# Tuning the mean nearest-neighbour distance of InP (zinc blende) by varying the biaxial strain in the (110) plane

We sought the biaxial strain in the (110) plane at which the mean nearest-neighbour distance of InP (zinc blende) reaches 2.5834 Å, within 0.0020 Å. The mean nearest-neighbour distance was calculated with PBE in GPAW. Only -1.2, 0, +1.2 and +2.4 % are available as settings for the runs.

At 0 %, the result is 2.5751 Å.
The current result is too low. Because stretching a crystal usually moves its atoms apart, the search moved to +1.2 %, which gave 2.5830 Å.
This is within the tolerance, and the search ends.